## Finding the right band gap among crystals of space group P1 that contain nitrogen

Among 12 crystals of space group P1 that contain nitrogen, is there one whose band gap comes to 4.28 eV, within 0.08 eV? The band gap of each candidate is worked out in turn, using GLLB-SC in GPAW. The structures used here come from an earlier relaxation with PBE, a different method from the one used for the values. The candidates and their known values of mean atomic mass are these:

| candidate | mean atomic mass (u) |
|---|---|
| Al3GaIn2P2N4 | 41.52 |
| MgSiGeSnN4 | 37.47 |
| Sc2AlIn3N6 | 45.45 |
| Mg4Si2GeSnN8 | 28.55 |
| MgZnSiGeN4 | 30.80 |
| TaNbAl2N4O2 | 41.58 |
| TiSi2GeN4O2 | 26.47 |
| Mg4SiGe2SnN8 | 31.33 |
| Mg3Si2Ge2SnN8 | 31.57 |
| Mg3ZnSi4N8 | 22.67 |
| HfZn4Si2GeN8 | 42.55 |
| Mg3ZnSi2Ge2N8 | 28.24 |

Looking at earlier results for crystals of space group P1 that contain nitrogen, a higher mean atomic mass generally comes with a smaller band gap. This trend, limited to crystals of space group P1 that contain nitrogen, shapes the search. The search opens with Mg3ZnSi2Ge2N8, and the result is 4.83 eV. The last result is too high. Going to a higher mean atomic mass means Mg3Si2Ge2SnN8, with 31.57 u, and its result is 3.19 eV. A straight line through the last two points suggests a mean atomic mass near 29.36 u. Of those left, Mg4Si2GeSnN8 (28.55 u) comes closest, and yields 4.64 eV. From the last two results, the linear estimate is a mean atomic mass of about 29.30 u. MgZnSiGeN4 comes nearest among those not yet tried, with 30.80 u, and gives 4.54 eV. Too high, so we turn to a higher mean atomic mass, choosing Mg4SiGe2SnN8 (31.33 u), which gives 4.28 eV. With that result, the search has found its crystal, after five runs.